The aim is to find the biaxial strain in the (110) plane at which the minimum direct gap of GaIn3N4 (P-43m) reaches 0.79 eV, within 0.02 eV. This is determined by calculations with mBJ in VASP 6.6.1. All structures were relaxed with PBEsol before these calculations. Calculations are available only at the following settings: 0, +1.2, +2.4 and +3.6 %.

A first calculation at 0 % gives 1.03 eV.

The first run used the extreme setting at one end of the available range, and its value was already too high. Only settings on one side of it could therefore bring the value down, and the next run used +2.4 %, which gave 0.79 eV.

This meets the target within the tolerance. In total, two runs were needed.